**Searching over the biaxial strain in the (0001) plane for a target minimum direct gap in AlGaSbAs (P3m1)**

This section shows how the biaxial strain in the (0001) plane needed for a minimum direct gap of 1.03 eV in AlGaSbAs (P3m1) can be found by calculation. We accept a deviation of 0.02 eV and use HSE06@PBE in GPAW. All structures had been relaxed beforehand, using PBEsol. It should be kept in mind that runs are possible at -2, -1, 0, +1 and +2 % and at no other settings.

The first run, at -1 %, gives 0.97 eV.

We are below the target, and from one result we cannot yet tell the direction. We therefore calculate at -2 % as well, with the result 1.03 eV.

The value agrees with the target of 1.03 eV within the tolerance, which concludes the search after two runs.